# Finding the share of Ga replaced by Al at which GaCo (CsCl type) reaches a target lattice parameter a

The task is to find the share of Ga replaced by Al at which GaCo (CsCl type) has a lattice parameter a of 2.8333 Å, to within 0.0010 Å. Calculations with r2SCAN, performed in the unnamed plane-wave code, provide the answer. Calculations can be carried out only at the following settings: 0, 25, 50, 75 and 100 %.

At 25 %, the calculation yields 2.8384 Å. Too high so far. To find out which way the value moves, we try 0 % and obtain 2.8443 Å. From the last two runs, a linear estimate gives about 47 %. The next run is made at 50 %, the setting closest to it, with the result 2.8330 Å. This result lies within the tolerance of the target, and the search ends here.

The following table records each of the preceding runs, arranged in the order in which they were made.

| share replaced (%) | a (Å) |
|---|---|
| 25 | 2.8384 |
| 0 | 2.8443 |
| 50 | 2.8330 |